**A crystal with a chosen maximum atomic spin moment among films that contain copper**

Which of 13 films that contain copper has a maximum atomic spin moment of 1.605 μB, within 0.080 μB? The maximum atomic spin moment was calculated with PBEsol in FLEUR, one candidate at a time.

The density of states near the Fermi level of each candidate is known from earlier calculations and listed below.

| candidate | crystal structure | film | DOS within 0.2 eV of the Fermi level (states/eV per atom) |
|---|---|---|---|
| CoNi2Cu2Rh(100) | – | 12 Å, Rh at the surface | 1.11 |
| FeCu(111) | – | 8 Å, Fe at the surface | 1.01 |
| NiCu(110) | P4/mmm | 3.5 Å | 1.76 |
| CoNi2Cu2Ir(100) | – | 12 Å, Ir at the surface | 1.01 |
| CoCuAg(001) | – | 11 Å, Ag at the surface | 0.83 |
| Ni3Cu2Ru(11-20) | – | 7 Å, Ru at the surface | 1.27 |
| Co2Cu3(0001) | – | 10 Å, Co at the surface | 0.92 |
| TiCoCu(001) | – | 9 Å, Co at the surface | 0.97 |
| CoCu2(001) | – | 11 Å, Cu at the surface | 0.90 |
| Ni3Cu2Ag(11-20) | – | 7 Å, Ag at the surface | 1.07 |
| Ni2CuPt(001) | – | 8 Å, Pt at the surface | 1.42 |
| FeNi2Cu(001) | – | 9 Å, Cu at the surface | 0.89 |
| ZrTiCu(001) | – | 11 Å, Ti at the surface | 1.05 |

Earlier data on films that contain copper point the way here. Those with a higher density of states near the Fermi level mostly show a smaller maximum atomic spin moment. The first candidate is Ni2CuPt(001), whose maximum atomic spin moment comes out at 0.368 μB. Since the value is too low, the next candidate should have a lower density of states near the Fermi level. That is FeCu(111), at 1.01 states/eV per atom, and it yields 2.594 μB. A linear estimate from the last two results points to a density of states near the Fermi level near 1.19 states/eV per atom. The closest remaining candidate is CoNi2Cu2Rh(100), at 1.11 states/eV per atom, which yields 1.710 μB. The result lies above the target. We therefore moved to a higher density of states near the Fermi level and tried Ni3Cu2Ru(11-20) (1.27 states/eV per atom), which gives 1.554 μB. So this is the crystal we were after, and no further candidates need checking.